Here we search for one setting. What strain along [001] under uniaxial stress brings the transverse strain of YAlGa2N4 (I-4) to -0.6 %? We accept any result within 0.1 %. The runs use VASP 6.6.1 with r2SCAN. Runs are possible at -1.6, -0.8, +0.8 and +1.6 %, and at no other setting.

The first run is at -0.8 %. It gives 0.3 %. Physics tells us that a crystal that is stretched in one direction usually shrinks across it. The value is too high, so we step to +0.8 %. The result is -0.3 %. A linear estimate from the last two runs puts the target near +1.60 %. We take the closest setting we have, +1.6 %. The result is -0.6 %. This is close enough to the target of -0.6 %. We stop here.

For reference, the next table repeats each run from the text above, in the sequence in which the runs were carried out.

| strain (%) | transverse strain (%) |
|---|---|
| -0.8 | 0.3 |
| 0.8 | -0.3 |
| 1.6 | -0.6 |